**Finding the strain along [001] under uniaxial stress that gives Ta2O5 (Pmmn) the wanted transverse strain**

At what strain along [001] under uniaxial stress does Ta2O5 (Pmmn) reach a transverse strain of -0.155 %, within 0.020 %? To find out, I run calculations with PET-OMat-S in UPET. The setup allows runs at -1.5, -0.75, +0.75 and +1.5 %, with no settings in between or beyond these.

The first run, at +1.5 %, gives -0.274 %. The value so far is too low. Since a crystal that is stretched in one direction usually shrinks across it, the next run moves to +0.75 %, which gives -0.143 %. That is close enough to the target of -0.155 %, and the search stops after two runs. To reach exactly -0.155 %, the interpolation between runs suggests about +0.819 %.